Search among silver-doped crystals that contain sulfur for a given change in volume per atom

The question is which of 9 silver-doped crystals that contain sulfur has a change in volume per atom of 0.89 %, within 0.10 %. The change in volume per atom is calculated for one candidate at a time with r2SCAN+rVV10 in the unnamed plane-wave code.

Listed below is the distance to the site's neighbours of every candidate, as obtained in earlier calculations.

```
candidate  crystal structure                      defect  mean distance to neighbours (Å)
ZnS                 wurtzite  Ag-doped, cell of 36 atoms                           2.4666
ZrS2               CdI2 type  Ag-doped, cell of 27 atoms                           2.5664
Zn2GaCuS4              I-42m  Ag-doped, cell of 32 atoms                           2.4619
BaYCuS3                 Cmcm  Ag-doped, cell of 36 atoms                           2.5185
Cu2ZnSnS4              I-42m  Ag-doped, cell of 40 atoms                           2.4927
FeCu2SnS4               Fmm2  Ag-doped, cell of 32 atoms                           2.4816
PtS                   P4_2/m  Ag-doped, cell of 32 atoms                           2.4697
CuInS2                 I-42d  Ag-doped, cell of 32 atoms                           2.4855
SnS2               CdI2 type  Ag-doped, cell of 27 atoms                           2.5253
```

The choice draws on earlier results for silver-doped crystals that contain sulfur: those with a larger distance to the site's neighbours mostly show a smaller change in volume per atom.

1. Starting with Ag-doped FeCu2SnS4, the calculation gives 1.81 %.
2. Since the result is above the target, the next candidate has a larger distance to the site's neighbours. The choice is Ag-doped BaYCuS3 (2.5185 Å), which gives 0.93 %.

Here the search stops, since this crystal meets the target within the tolerance.